This section identifies which of 11 crystals of space group R3m has a minimum direct gap of 1.305 eV, within 0.090 eV. The minimum direct gap is calculated for one candidate at a time with HSE06 in VASP. The geometries used here come from an earlier relaxation with PBEsol.

The following table gives the known mean atomic mass of every candidate.

```
candidate    mean atomic mass (u)
BeCdSeS                        58
AlGa3Sb4                       90
Mg2SbCl                        51
Mg2PCl                         29
Zn4HgTe5                      110
Mg2AsCl                        40
GeSnTeS                        88
BaSr2TiCrO8                    42
CdSnBiP                       118
ScGaO3                         33
SnPbTeSe                      133
```

Earlier results for crystals of space group R3m show that those with a higher mean atomic mass mostly have a smaller minimum direct gap. This trend guides the choice of candidates.

CdSnBiP is taken first and gives 0.253 eV.

As the result falls short of the target, the next candidate has a lower mean atomic mass. This is GeSnTeS, at 88 u, which gives 0.387 eV.

The value lies below the target. The search therefore moves to Mg2SbCl, with a lower mean atomic mass of 51 u, and obtains 1.308 eV.

With its result inside the tolerance, this crystal is the one sought, and no further candidates are examined.